### Screening crystals that contain tellurium for band gap

The target is a band gap of 1.182 eV, within 0.070 eV, among 11 crystals that contain tellurium. Each candidate is calculated in turn with PBEsol+D3(BJ), using GPAW. Relaxed structures served as input, obtained beforehand with PBEsol. For every candidate the mean atomic mass is already available:

| candidate | structure | mean atomic mass (u) |
|---|---|---|
| GeTe2O6 | P2_1/c | 47.09 |
| Zn5TeSe4 | Imm2 | 77.04 |
| Zn3HgTe2Se2 | Pmm2 | 101.23 |
| Zn2CdTeS2 | P3m1 | 72.48 |
| MgCd2Te3 | Imm2 | 105.32 |
| Bi2TeO2 | I4/mmm | 115.51 |
| Hg5TeSe4 | Imm2 | 144.64 |
| Hg6TeSeS4 | P3m1 | 128.20 |
| Hg5TeSe2S2 | C222 | 135.26 |
| Mg10TeSe8S | Cm | 51.72 |
| Cd5TeSe4 | Imm2 | 100.55 |

Within crystals that contain tellurium, earlier results link a higher mean atomic mass to a smaller band gap in most cases, which guides the choice of candidates.

The search opens with Hg5TeSe4, whose band gap comes out as 0.000 eV. Since the result falls short of the target, MgCd2Te3 follows, its mean atomic mass being lower at 105.32 u. The result is 1.176 eV. This crystal matches the target of 1.182 eV and is the one that was looked for. The search ends after two runs.